Which share of Tl replaced by In gives TlS (I4/mcm) the wanted density

At which share of Tl replaced by In does the density of TlS (I4/mcm) reach 6.22 g/cm³, within 0.10 g/cm³? We answer this with optB86b-vdW calculations in VASP. The available runs cover 0, 25, 50, 75 and 100 % and no other settings.

Starting from 0 %, the calculation returns 7.55 g/cm³. Run one was made at the edge of the available settings. Its value was too high, which leaves settings on one side only. Setting 50 % comes next and gives 6.25 g/cm³. With 6.25 g/cm³ at 50 %, the target of 6.22 g/cm³ is met after two runs.